On the dependence of the lattice parameter c of Pd2PbO3 (Cmmm) on pressure

This section determines the pressure at which Pd2PbO3 (Cmmm) attains a lattice parameter c of 3.186 Å, within 0.020 Å, using PBEsol calculations carried out in VASP. Calculations are available at 0, 4, 8 and 12 GPa and at no other settings.

The first run, at 12 GPa, gives 3.080 Å. With the current result too low, the next step follows from the fact that pressure usually shortens the lattice parameters. That step is 4 GPa, and its value is 3.335 Å. The linear estimate from the last two runs is about 8.7 GPa, and the nearest available setting, 8 GPa, yields 3.177 Å. The target of 3.186 Å is thereby met within the tolerance, after three runs in all.